Looking for the share of Se replaced by S that gives GeSe (single layer) a maximum zone-centre vibration frequency of 298 cm⁻¹ (within 5 cm⁻¹). Using PET-OMAD-S in UPET 0.3.1. We can compute at 0, 25, 50 and 75 % and at no other settings.

At 75 % the value is 321 cm⁻¹. The first run used the setting at one end of the range. Its value was too high. Only settings on one side are left, so 25 % is next. It gives 295 cm⁻¹. The result is within the tolerance. The search is finished after two runs.